For WCS (C2/m), which pressure gives a lattice parameter a of 8.2405 Å, to within 0.0040 Å? Calculations with PET-MAD-S 1.6, run in UPET 0.3.1, will tell us. The set of available settings is limited to 0, 2.5, 5, 7.5 and 10 GPa.

We start at 0 GPa, which gives 8.3149 Å.

The current value is too high, and pressure usually shortens the lattice parameters. This points towards 2.5 GPa, where the result is 8.2951 Å.

A straight line through the last two runs reaches the target at about 9.4 GPa. The nearest available setting is 10 GPa, which gives 8.2422 Å.

This result is close enough to the target, so no further runs are needed.